Using PBE in VASP 6.6.1, we calculate the strain normal to the plane of PdPtSiGe (P2_1/m) at several settings of the biaxial strain in the (001) plane, looking for the one that gives 0.6 % within 0.1 %. Runs are available at -1, -0.5, +0.5 and +1 % and at no other settings.

Starting at +1 %, the calculation returns -1.1 %. The value so far is too low. We know that a crystal that is stretched in a plane usually gets thinner across it, so the next setting to try is -0.5 %. It gives 0.6 %. That is within the tolerance, and no further runs are needed.